### Choosing the share of Pb replaced by Sr for a desired mean nearest-neighbour distance in PbF2 (fluorite)

The mean nearest-neighbour distance of PbF2 (fluorite) depends on the share of Pb replaced by Sr, and the task is to find the setting at which it equals 2.4957 Å within 0.0030 Å. All calculations use PBEsol in GPAW 26.7.0. Runs can be carried out only at 0, 25, 50, 75 and 100 %, so the answer has to be found among these settings.

Starting at 25 %, the calculation returns 2.5182 Å. This is too high, and a single run does not show which way the setting should move, so a second run is made at 0 %. It gives 2.5502 Å. The last two runs define a straight line that crosses the target at about 43 %. Of the available settings, 50 % is closest, and it yields 2.5112 Å. A linear estimate from the last two points puts the target at roughly 70 %. The next run is therefore made at 75 %, the nearest available setting, and gives 2.5037 Å. The change was in the right direction, though too small, and the setting is therefore taken further, to 100 %. The result is 2.4959 Å. This is within the tolerance, and the search ends here after five runs.